The task is to find the strain along [001] under uniaxial stress that brings the uniaxial stress of BaTe (rock salt) to -0.7 GPa, within 0.2 GPa. Each run is a calculation with PET-OMat-S in UPET 0.3.1. Calculations are available only at the following settings: -2.4, -1.2, +1.2 and +2.4 %.

The first setting is +2.4 %. It gives 1.3 GPa.

So far the result is too high. It is known that more stretching needs more tensile stress. The search therefore moves to -1.2 %. The value there is -0.8 GPa.

This lies within the tolerance of the target, so the search ends.